Exercise: at which pressure does the lattice parameter c of SrSnS3 (Amm2) reach 6.26 Å, within 0.01 Å? We answer this with PBE calculations in VASP. Consider only 0, 1.5, 3 and 4.5 GPa, since runs at any other setting are not possible here.

The first run, at 4.5 GPa, gives 6.18 Å.

With the value too low, the next setting is chosen on the side indicated by the fact that pressure usually shortens the lattice parameters. This is 1.5 GPa, and the result is 6.34 Å.

A straight line through the last two runs reaches the target at about 3.0 GPa. The nearest available setting is 3 GPa, which gives 6.26 Å.

This lies within the tolerance, and the search ends.